**Number of layers as a handle on the band gap of GaSe (P-6m2)**

The task is to find the number of layers that brings the band gap of GaSe (P-6m2) to 1.981 eV, within 0.050 eV, using LDA in SIESTA. Before any of these calculations, the crystal structures had been relaxed with PBE+D3(BJ), which is another method. The runs available to us cover 1, 2, 3 and 4 layers, and nothing in between.

Our first run is at 3 layers, and it returns 1.130 eV. This falls short of the target. One result alone doesn't tell us which way to go, so a second run at 4 layers follows and gives 0.985 eV. Since that was the wrong way, the next setting is 2 layers, on the other side, with 1.397 eV. Still short of the target after that step, so the next run goes further, to 1 layer. It gives 1.998 eV. That is within the tolerance, so we stop.